## The biaxial strain in the (001) plane that gives In2AsP (Cm) a chosen volume per atom

The target is a volume per atom of 26.6 Å³ for In2AsP (Cm), with a tolerance of 0.1 Å³. The setting varied is the biaxial strain in the (001) plane. Each run uses LDA in CP2K 2026.2. Runs were possible only at the settings -0.8, 0, +0.8 and +1.6 %.

A first calculation at -0.8 % returns 26.0 Å³. The value obtained so far is too low. Since stretching a crystal usually gives it more volume, the search moves to +0.8 %. This run gives 26.5 Å³. The tolerance is met, and the search stops after two runs.